# Finding a crystal with a set maximum atomic spin moment among crystals that contain copper

The task was to find, among 9 crystals that contain copper, one whose maximum atomic spin moment was 1.36 μB within 0.10 μB. Candidates were calculated one at a time with PBEsol in CP2K 2026.2. All structures had first been relaxed with PBE. Each candidate's density of states near the Fermi level, taken from earlier calculations, is given in the table.

| candidate | DOS within 0.2 eV of the Fermi level (states/eV per atom) |
|---|---|
| MnCu2SnS4 (I-42m) | 0.11 |
| ZnCuSn2O4 (P4mm) | 0.42 |
| CoCuPt2 (P-6m2) | 1.01 |
| MnCuSe2 (R-3m) | 0.26 |
| Al2Co2Cu (I4/mmm) | 0.72 |
| CoCuPt (I4mm) | 0.88 |
| CoCuRu2 (P-6m2) | 0.93 |
| ScFe2CuS4 (P4/mmm) | 0.58 |
| MnCuS2 (R-3m) | 0.27 |

For crystals that contain copper, a higher density of states near the Fermi level had mostly come with a smaller maximum atomic spin moment in earlier results, so the search followed that trend. For the first candidate, MnCu2SnS4, the maximum atomic spin moment came out as 4.63 μB. Too high: the next choice was Al2Co2Cu, whose density of states near the Fermi level was higher at 0.72 states/eV per atom. The result was 1.36 μB. With this result the crystal was identified, and the search was complete.